Here is the question. At which strain along [001] under uniaxial stress does the density of Zr3HfO8 (Amm2) reach 7.31 g/cm³, within 0.01 g/cm³? We answer it with PET-MAD-S 1.6 calculations in UPET. There are runs at -4.5, -3, -1.5 and 0 %. Those are the only settings we can use.

First try: 0 %. That gives 7.14 g/cm³. Right now we are too low. From physics, stretching a crystal usually lowers its density. So the next run should use −1.5 %. That run gives 7.22 g/cm³.

The last two runs define a straight line. That line reaches the target around −3.2 %. So we go to −3 %, which gives 7.31 g/cm³. This meets the target 7.31 g/cm³ within the tolerance. No more runs are needed.